At what pressure does the band gap of GaCuO2 (R-3m) come to 0.954 eV, within 0.010 eV? The runs below, done with vdW-DF-cx in SIESTA, answer this. Keep in mind that we can run it at 0, 2.5, 5 and 10 GPa, and at no other setting.

The first run was at 0 GPa, with a result of 0.821 eV. The first run was at one end of the available settings, and its result came out too low. That leaves only the settings on one side, so the next run used 2.5 GPa, which gives 0.890 eV. A linear estimate from the last two runs gives about 4.8 GPa. The next run was therefore at 5 GPa, the nearest available setting, with a result of 0.952 eV. That meets the target within the tolerance, so there was no need to go further. In all, the search used three runs.

The table below lists every run from the steps above, in the order they were done.

```json
[
  {"pressure (GPa)": 0, "band gap (eV)": 0.821},
  {"pressure (GPa)": 2.5, "band gap (eV)": 0.890},
  {"pressure (GPa)": 5, "band gap (eV)": 0.952}
]
```